Sought: the strain along [0001] under uniaxial stress that gives Si3C (P3m1) a volume per atom of 14.494 Å³ ± 0.006 Å³. Method: Tersoff. Program: LAMMPS. Calculations are available only at -0.5, 0, +0.5 and +1 %.

An initial calculation at 0 % gives 14.456 Å³.

It is known that stretching a crystal usually gives it more volume. As the value so far is too low, the search continued with +0.5 %. The result was 14.495 Å³.

The deviation from the target 14.494 Å³ is within the tolerance, so the search stops here.